## GaSe (P6_3mc): adjusting number of layers to reach a prescribed band gap

The question addressed is which number of layers brings the band gap of GaSe (P6_3mc) to 1.022 eV, within 0.030 eV. Answers are obtained from rev-vdW-DF2 calculations carried out in VASP. Within this study, a crystal can be evaluated at 1, 2, 3 and 4 layers only.

The first run, at 3 layers, gives 1.088 eV.

The value is too high. Since one run alone does not indicate the direction, a further calculation is performed at 1 layer. It yields 1.896 eV.

As the value moved away from the target, the setting is changed in the opposite direction, to 4 layers. This yields 1.008 eV.

This is within the tolerance around the target, and no further runs are needed. The search required three runs in total.

The following table summarises all runs in the sequence in which they were performed.

```
layers  band gap (eV)
3               1.088
1               1.896
4               1.008
```